**Screening of crystals that contain calcium for a given minimum direct gap**

Among 9 crystals that contain calcium, we searched for one with a minimum direct gap of 4.679 eV to within 0.070 eV. Each candidate was calculated in turn with LDA (VWN) as implemented in FLEUR MaX-R8.1. The calculations used structures that had previously been relaxed with PBE+D3(BJ). The table below gives the known mean atomic mass for each candidate.

```
candidate,mean atomic mass (u)
CaCdCl4 (C2/m),49.0
CaClF (P3m1),31.5
CaHBr (P4/nmm),40.3
CaMgCl4 (P2/m),34.4
CaBr2 (Pnnm),66.6
CaBr2 (rutile),66.6
CaCdBr4 (C2/m),78.7
CaI2 (P6_3mc),98.0
CaCdBr4 (P2/m),78.7
```

The search is guided by a trend seen in earlier results for crystals that contain calcium. In these, a higher mean atomic mass is mostly accompanied by a smaller minimum direct gap.

The first calculation, for CaI2, gave 3.931 eV.

The value was too low. The next candidate, CaCdBr4 (C2/m), has a lower mean atomic mass of 78.7 u, and it gave 2.772 eV.

The result for CaCdBr4 (C2/m) moved away from the target, against the rule of thumb. So the mean atomic mass is not all that counts. With the result below the target, we turned to CaClF, whose mean atomic mass of 31.5 u is lower. It yielded 4.782 eV.

From the last two results, a linear estimate puts the target at a mean atomic mass of roughly 33.9 u. Among those left, CaMgCl4 is nearest with 34.4 u. It yielded 4.630 eV.

It is therefore the crystal that was looked for. The search required four runs.